Ce2Al2SiGe (Imm2): setting the transverse strain by strain along [001] under uniaxial stress

For Ce2Al2SiGe (Imm2), the transverse strain depends on strain along [001] under uniaxial stress. Which value gives 0.6 %, within 0.1 %? PBE calculations in GPAW decide. For this search, the available settings are -2, -1, +1 and +2 %. Values in between cannot be calculated.

The search begins at +2 %, with a result of -0.6 %. Here the result is too low. It is known that a crystal that is stretched in one direction usually shrinks across it. Following this, we try -1 %. It yields 0.3 %. A straight line through the last two runs reaches the target near -2.0 %. The closest available setting is -2 %. It gives 0.7 %. That is close enough to 0.6 %. The search stops after three runs.